**Matching a required surface energy within a set of films that contain tin**

Among 12 films that contain tin, a crystal with a surface energy of 0.409 J/m² (tolerance 0.040 J/m²) was sought. Each candidate was calculated in turn with SevenNet-l3i5 in SevenNet 0.13.0.

From earlier calculations, the mean nearest-neighbour distance was available for every candidate:

| candidate | crystal structure | film | mean nearest-neighbour distance (Å) |
|---|---|---|---|
| NiSn(010) | Pnma | 9.5 Å | 2.57 |
| Sn2Te5(100) | C2/m | 11.7 Å | 2.96 |
| Cd2SiSnP4(100) | I-4 | 11.5 Å | 2.37 |
| SnO2(100) | I4/m | 5.4 Å | 2.05 |
| TiCo2Sn(110) | Heusler | 4.3 Å | 2.48 |
| Ge2SnN4(010) | P2_1/m | 4.8 Å | 1.86 |
| LiAuSn(11-20) | P6_3/mmc | 9.5 Å | 2.78 |
| NiPtSn2(010) | Pnnm | 14.2 Å | 2.63 |
| ZnCdNiSn(11-20) | P3m1 | 4.2 Å | 2.52 |
| CuAuSn2(001) | Pnnm | 6.4 Å | 2.70 |
| CuAuSn8(010) | C222 | 12.2 Å | 2.79 |
| MgSnN2(11-20) | R3m | 5.1 Å | 2.02 |

Earlier results for films that contain tin showed that those with a larger mean nearest-neighbour distance mostly had a lower surface energy. This trend was used to choose the next candidate. The first candidate was Sn2Te5(100), with a surface energy of 0.131 J/m². Since the value fell short of the target, LiAuSn(11-20) was chosen for its smaller mean nearest-neighbour distance of 2.78 Å. The result was 0.432 J/m². This crystal matched the requirement, and the search ended after two runs.